This memo sets out a search among 12 sulfur-doped crystals for a change in volume per atom of 3.0 % within 0.2 %, calculating one candidate at a time with PBEsol in the unnamed plane-wave code. For each candidate, the distance to the site's neighbours from previous calculations is tabulated below.

```
candidate   crystal structure                                                               defect  mean distance to neighbours (Å)
Si2Ge3SnN8                 Pm                                            S-doped, cell of 28 atoms                            2.286
TiN                    I4/mmm  S-doped, +0.75% biaxial strain in the (001) plane, cell of 32 atoms                            2.302
Ti4C3N                  Pm-3m                                            S-doped, cell of 32 atoms                            2.302
KHF2                   I4/mcm                                            S-doped, cell of 32 atoms                            1.578
Hf5Te4                   I4/m                                            S-doped, cell of 27 atoms                            2.674
TaNbMo4P6                  Cm                                            S-doped, cell of 24 atoms                            2.462
La2MgHfO6              P2_1/c                                            S-doped, cell of 40 atoms                            2.349
Mg2VO3                   Immm                                            S-doped, cell of 36 atoms                            2.308
Zr5Sn2C3                 R-3m                                            S-doped, cell of 30 atoms                            2.466
CdO                 rock salt                                            S-doped, cell of 32 atoms                            2.512
Ba3TiTa2O9              P-3m1                                            S-doped, cell of 45 atoms                            2.325
Zr3C2N                  P-31m                                            S-doped, cell of 36 atoms                            2.491
```

For sulfur-doped crystals, previous results indicate that the change in volume per atom is mostly smaller where the distance to the site's neighbours is larger. The choice of the next candidate follows this trend.

The first calculation, for S-doped TaNbMo4P6, yields -0.1 %. Next comes S-doped Si2Ge3SnN8, chosen for its smaller distance to the site's neighbours of 2.286 Å because the last result was too low, and it yields 4.3 %. The last two results, joined by a straight line, point to a distance to the site's neighbours of about 2.338 Å. S-doped La2MgHfO6, with 2.349 Å, is the closest remaining candidate and gives 2.9 %. That matches the target of 3.0 %, so this is the crystal being looked for.